Finding the biaxial strain in the (10-10) plane that gives TaNbC2 (P-6m2) the Fermi velocity we want

We now use GPAW and PBEsol to find out at what biaxial strain in the (10-10) plane the Fermi velocity of TaNbC2 (P-6m2) comes to 3.67 ×10⁵ m/s, allowing a tolerance of 0.01 ×10⁵ m/s. Only the following settings are available for the runs: 0, +0.75, +1.5 and +2.25 %.

The first run, at 0 %, gives 3.71 ×10⁵ m/s.

Our first run sat at one end of the range of settings, and the value it gave was too high. The only way forward is towards the other end, so we try +1.5 % next and obtain 3.63 ×10⁵ m/s.

If we draw a straight line through the last two results, it meets the target at roughly +0.75 %. We therefore run at +0.75 %, the closest available setting, and get 3.67 ×10⁵ m/s.

That falls within the tolerance, and the search is complete.